Which of 11 crystals that contain gallium has a maximum zone-centre phonon frequency without LO shift of 637.43 cm⁻¹, within 20.00 cm⁻¹? I calculated the maximum zone-centre phonon frequency without LO shift with SevenNet-l3i5 in SevenNet, one candidate at a time. For each candidate, the volume per atom is already known from earlier calculations. I collect these values in the following table.

| candidate | structure | volume per atom (Å³) |
|---|---|---|
| AlGa4InSb6 | P3m1 | 31.1 |
| AlGa3Sb2As2 | P-4m2 | 26.8 |
| Ga4Sb3As | Amm2 | 27.9 |
| Zn3GaNi3Sb | Amm2 | 14.1 |
| Y2Sc3GaN6 | P3m1 | 12.3 |
| Ti3GaN2 | P6_3/mmc | 11.9 |
| GaCoO3 | cubic perovskite | 10.1 |
| LuAl2GaO6 | R3 | 10.2 |
| GaW3C | Pm-3m | 14.4 |
| ScAlGaN3 | Imm2 | 10.0 |
| Ti6GaAs | P-6m2 | 16.1 |

For crystals that contain gallium, earlier results indicate that a larger volume per atom mostly goes with a smaller value of maximum zone-centre phonon frequency without LO shift, and I chose the candidates with this in mind. My first calculation was for Ti3GaN2. The result is 593.02 cm⁻¹. The result lies below the target, so the next candidate was ScAlGaN3, with a smaller volume per atom of 10.0 Å³. Its result is 627.03 cm⁻¹. This crystal meets the target of 637.43 cm⁻¹, and I ended the search here.